# Locating a wanted effective hole mass among single layers

Among 13 single layers, the search looks for an effective hole mass of 2.28 mₑ, within 0.20 mₑ. Each candidate receives its own calculation with LAK in VASP. The following table gives the minimum direct gap of each candidate from earlier calculations.

| candidate | minimum direct gap (eV) |
|---|---|
| AlGaO3 | 2.908 |
| ScGe2SbS5 | 1.152 |
| SrBiSe2F | 1.185 |
| MgSn3O4 | 2.754 |
| GeS2 | 2.336 |
| W3MoS8 | 1.848 |
| Bi2TeSeS | 1.559 |
| AlInO3 | 2.090 |
| SrBiS2F | 1.399 |
| W3MoTe8 | 1.103 |
| HfSe2 | 2.048 |
| MoO3 | 3.513 |
| CdSn3O4 | 1.412 |

Earlier results for single layers show that those with a larger minimum direct gap mostly have a larger effective hole mass. This guides the choice of candidates. The search starts with Bi2TeSeS, whose effective hole mass comes out at 0.29 mₑ. Too low. A candidate with a larger minimum direct gap follows, namely AlInO3 at 2.090 eV, and yields 4.93 mₑ. A linear estimate from the last two results places the target near a minimum direct gap of 1.787 eV. The closest candidate left is W3MoS8, at 1.848 eV, which yields 2.28 mₑ. This matches the target of 2.28 mₑ, and the search ends after three runs.